Search among crystals that contain lead for a given maximum zone-centre phonon frequency without LO shift

Which of 11 crystals that contain lead has a maximum zone-centre phonon frequency without LO shift of 695.14 cm⁻¹, within 20.00 cm⁻¹? The maximum zone-centre phonon frequency without LO shift is calculated with MACE-MPA-0 in MACE 0.3.16, one candidate at a time. The candidates are listed with their known mean atomic masses:

```
candidate   structure  mean atomic mass (u)
Ti2SnPb3O9         Pm                    65
Si4Pb           I-4m2                    64
ScPb2SbO6       Fm-3m                    68
Li4ZnRh2Pb        R3m                    63
CdPb2S3         P-3m1                   104
Pb2TeSe        P4/mmm                   155
Li4CdRh2Pb        R3m                    69
LuGaPb           Imma                   151
CaPbO2           Pmma                    70
ZrHfPb2O6        Pmm2                    78
Li2Ta2PbO7     I4/mmm                    58
```

Earlier results for crystals that contain lead show that those with a higher mean atomic mass mostly have a lower maximum zone-centre phonon frequency without LO shift. This trend, which holds for crystals that contain lead, was used to guide the choice.

First run, LuGaPb: maximum zone-centre phonon frequency without LO shift 202.24 cm⁻¹. Below target, hence a candidate with a lower mean atomic mass: ZrHfPb2O6 (mean atomic mass 78 u) gives 690.63 cm⁻¹. With this result the search ends, since this crystal is the one being looked for.